We want to find the pressure at which GeSb2Se4 (I-4m2) has a lattice parameter c of 11.154 Å, give or take 0.006 Å. The runs use PET-MAD-S 1.6 in UPET. The choice is limited to 0, 0.5, 1 and 1.5 GPa. Runs at other settings are not possible.

We start at 0 GPa and obtain 11.238 Å. The result so far is too high, and pressure usually shortens the lattice parameters. On that basis the search continues with 1 GPa, which returns 11.156 Å. Since this is within the tolerance, we stop here.